Picking one of the sheets that contain zirconium by its energy above the bulk

Using SevenNet-l3i5+D3(BJ) in SevenNet, we calculate the energy above the bulk of 11 sheets that contain zirconium, one at a time, until we find one at 0.30 J/m² within 0.01 J/m². For each candidate, the mean nearest-neighbour distance is already known from earlier calculations. The values are collected in the following table.

| candidate | form | mean nearest-neighbour distance (Å) |
|---|---|---|
| ZrNCl | 2 layers | 2.3466 |
| Zr2BrN2Cl | 3 layers | 2.3740 |
| ZrHfS4 | single layer | 2.5489 |
| ZrHfSe2S2 | 2 layers | 2.5874 |
| ZrHf3S8 | single layer | 2.5427 |
| Zr2Hf3S10 | 2 layers | 2.5453 |
| ZrSe2 | 4 layers | 2.6943 |
| ZrHf2S6 | single layer | 2.5438 |
| ZrHfN2Cl2 | 2 layers | 2.3312 |
| ZrSn3S8 | 2 layers | 2.5748 |
| ZrHf2Se6 | 2 layers | 2.6739 |

Earlier results show that, for sheets that contain zirconium, the energy above the bulk is mostly higher where the mean nearest-neighbour distance is larger. This is the rule we use to pick candidates.

Our first calculation is for ZrHf3S8, with a result of 0.38 J/m². That is too high, so next we take a crystal with a smaller mean nearest-neighbour distance: Zr2BrN2Cl, whose mean nearest-neighbour distance is 2.3740 Å. It gives 0.30 J/m². That makes this crystal the one we wanted, and the search is done.